The task: find the share of Si replaced by Al at which Si4Ge3C (P-43m) has a density of states near the Fermi level of 0.297 states/eV per atom, to within 0.010 states/eV per atom. We compute with GFN1-xTB in tblite. Only 0, 6.25, 12.5 and 25 % are available as settings for the runs.

A first run at 0 % returns 0.168 states/eV per atom. The first run uses the extreme setting and gives a value that is too low. Only settings on one side remain, so the search moves to 12.5 %, which gives 0.299 states/eV per atom. With this run the target 0.297 states/eV per atom is met within the tolerance. The search is complete after two runs. Between the runs, an interpolation places the exact value of 0.297 states/eV per atom near 12.31 %.